My aim was a crystal with a formation energy of −0.55 eV/atom, within 0.09 eV/atom, chosen from 14 crystals that contain tantalum. I calculated each candidate's formation energy in turn with PBE in the unnamed plane-wave code. For every candidate, the mean atomic mass is already known:

| candidate | structure | mean atomic mass (u) |
|---|---|---|
| Ta3SiGe4 | P-43m | 107.7 |
| TaAlWC | R3m | 100.9 |
| HfTaSi2 | Pmmm | 103.9 |
| Ta4Si3C | Pm-3m | 102.5 |
| HfTa3O8 | P4/mmm | 70.8 |
| Zr2HfTa3N6 | P-62m | 82.3 |
| TaNbSi4 | F222 | 64.4 |
| Ti2TaNbRu4 | Pmmm | 96.7 |
| TaInS2 | P6_3/mmc | 90.0 |
| TaNb4N5 | I4/mmm | 62.3 |
| TaCo2O4 | Imma | 51.8 |
| TaNbAl2Pb4O12 | I4/mmm | 67.4 |
| TaNb2Sb3 | Cm | 122.0 |
| Na2TaNbS6 | R3 | 51.2 |

Earlier results offer a useful hint for crystals that contain tantalum. Those with a higher mean atomic mass mostly also have a higher formation energy, so I chose with that in mind. The first candidate is TaNb2Sb3, and its formation energy comes out as −0.09 eV/atom. Since the value is too high, I chose Ta3SiGe4, with a mean atomic mass of 107.7 u, which is lower. The result is 0.87 eV/atom. That step with Ta3SiGe4 took me further from the target, which shows that the mean atomic mass is not everything. The search goes on. Since the value is too high, I chose HfTa3O8, with a mean atomic mass of 70.8 u, which is lower. The result is −2.53 eV/atom. Drawing a straight line through the last two results, I expect the target near a mean atomic mass of 92.3 u. The closest candidate left is TaInS2, at 90.0 u, which gives −0.88 eV/atom. Fitting a straight line to the last two results suggests a mean atomic mass of about 93.8 u. The nearest remaining candidate, Ti2TaNbRu4 with 96.7 u, gives −0.51 eV/atom. So this is the crystal the search was meant to find.